Screening crystals of space group I4_1/a by elastic constant C33

Calculations with UPET, using PET-OMat-S, are performed candidate by candidate in order to find which of 8 crystals of space group I4_1/a has an elastic constant C33 of 151 GPa, within 6 GPa.

The table below lists the volume per atom of each candidate, taken from calculations carried out previously.

| candidate | volume per atom (Å³) |
|---|---|
| MnZnF4 | 12.19 |
| ZrV2H4 | 8.38 |
| WAsO4 | 11.05 |
| In4Ni | 23.30 |
| CaWO4 | 13.57 |
| ZnCdF4 | 13.19 |
| CdNi2O4 | 11.45 |
| KCoO4 | 16.71 |

Which candidate to try is decided with reference to crystals of space group I4_1/a, for which earlier work shows that a larger volume per atom is mostly accompanied by a lower elastic constant C33.

Starting with CaWO4, one obtains an elastic constant C33 of 114 GPa.

The value lies below the target, and MnZnF4, whose volume per atom of 12.19 Å³ is smaller, is tried next. The result is 91 GPa.

The calculation for MnZnF4 runs counter to the rule of thumb and takes the result further from the target. Clearly, the volume per atom is not the whole story, and the search continues. As the result falls short of the target, the next candidate should have a smaller volume per atom. WAsO4, with 11.05 Å³, yields 376 GPa.

The two most recent results, taken as lying on a straight line, indicate a volume per atom of approximately 11.95 Å³. CdNi2O4, with 11.45 Å³, is closest to this and yields 149 GPa.

The result agrees with the target of 151 GPa to within the tolerance, so this crystal is the one required.